**Finding a crystal of the required minimum direct gap among crystals of two elements**

The question is which of 10 crystals of two elements has a minimum direct gap of 3.012 eV, to within 0.200 eV. The minimum direct gap is calculated for one candidate at a time with LDA in GPAW with local orbitals. The geometries used here come from an earlier relaxation with r2SCAN+D3(BJ). Below, for each candidate, is its mean atomic mass, which is known beforehand.

| candidate | mean atomic mass (u) |
|---|---|
| GeF4 (C2/c) | 29.72 |
| TiS3 (P2_1/m) | 36.01 |
| PbF4 (C2/c) | 56.64 |
| HgS (P3_221) | 116.33 |
| As2Se3 (Pnma) | 77.35 |
| SiF4 (C2/c) | 20.82 |
| H2Se (P4_2nm) | 27.00 |
| HgSe (P3_221) | 139.78 |
| SnF4 (I4/mmm) | 38.94 |
| SnF4 (C2/c) | 38.94 |

The choice is steered by earlier results for crystals of two elements, in which mean atomic mass and minimum direct gap mostly move in opposite directions, a higher mean atomic mass going with a smaller minimum direct gap.

1. Starting with As2Se3: 0.675 eV.
2. As the result is below the target, the next candidate should have a lower mean atomic mass. SnF4 (I4/mmm), at 38.94 u, comes out at 3.076 eV.

That is the one. Two runs in all.